Calculations with GFN1-xTB in tblite 0.8.0 were run on one candidate at a time to find which of 10 crystals that contain arsenic had a maximum zone-centre phonon frequency without LO shift of 326.40 cm⁻¹, within 4.00 cm⁻¹.

Earlier calculations had already given bulk modulus for every candidate. These values are listed below.

| candidate | structure | bulk modulus (GPa) |
|---|---|---|
| Ga7SbAs6 | I-4m2 | 55.97 |
| Al4As3P | R3m | 67.83 |
| Al2GaAs2P | Cm | 65.30 |
| Al4AsP3 | P-4m2 | 69.69 |
| Al4SbAsP2 | P-42m | 60.71 |
| In3As2P | P3m1 | 57.48 |
| AlGa2As2P | Cm | 60.22 |
| Al3BAs2P2 | Pm | 80.50 |
| Al5As2P3 | Cm | 69.10 |
| Al3Ga3AsP5 | P1 | 63.47 |

In earlier results for crystals that contain arsenic, a higher maximum zone-centre phonon frequency without LO shift was mostly found where the bulk modulus was higher. This trend guided the search.

1. The first candidate was Al4As3P, with a maximum zone-centre phonon frequency without LO shift of 414.72 cm⁻¹.
2. To bring the value down toward the target, AlGa2As2P was taken next for its lower bulk modulus of 60.22 GPa. The result was 385.33 cm⁻¹.
3. The value was too high. The search moved to a lower bulk modulus with Ga7SbAs6 (55.97 GPa), which gave 243.77 cm⁻¹.
4. A straight line through the last two results gave about 58.45 GPa for the bulk modulus at the target. The candidate left closest to this was In3As2P, at 57.48 GPa, and it gave 331.84 cm⁻¹.

The search ended without a match. Based on the results so far and the rule that guided the search, the wanted crystal was expected to have a bulk modulus between 55.97 GPa and 57.48 GPa, but none of the untried candidates fell in that range. The closest result was that of In3As2P, at 331.84 cm⁻¹.